# Finding a wanted longitudinal speed of sound among crystals of space group R-3m

One candidate at a time, MACE-MPA-0 runs in MACE 0.3.16 look for a crystal among 12 crystals of space group R-3m with a longitudinal speed of sound of 6.28 km/s, within 0.20 km/s.

Below, the mean atomic mass of each candidate, known in advance.

| candidate | mean atomic mass (u) |
|---|---|
| NaSbS2 | 52.2 |
| LaNd | 141.6 |
| Ti3NbC4 | 35.6 |
| Nb2Co3Ag | 78.4 |
| Y3AlN4 | 43.7 |
| LaTlTe2 | 149.6 |
| RbKSn2O3 | 58.6 |
| ZrVH4 | 24.4 |
| CdCN2 | 38.1 |
| Hf3Si3N8 | 52.3 |
| GaIn3Cd2O8 | 54.8 |
| Fe4Pd | 66.0 |

The choice is guided by earlier results for crystals of space group R-3m: a higher mean atomic mass has mostly come with a lower longitudinal speed of sound.

LaTlTe2 comes first. Its longitudinal speed of sound is 2.79 km/s. The result is too low. Next comes Nb2Co3Ag, whose mean atomic mass is lower (78.4 u). It gives 5.24 km/s. Linear estimate: a mean atomic mass of about 48.2 u. Nearest remaining candidate NaSbS2 (52.2 u), result 4.42 km/s. The result for NaSbS2 moved away from the target, against the rule of thumb, so mean atomic mass is not all that counts. The search goes on. Since the result falls short of the target, the next candidate is chosen with a lower mean atomic mass. This is ZrVH4, with a mean atomic mass of 24.4 u, and its calculation yields 6.36 km/s. That matches the target of 6.28 km/s, so this is the crystal sought, found after four runs.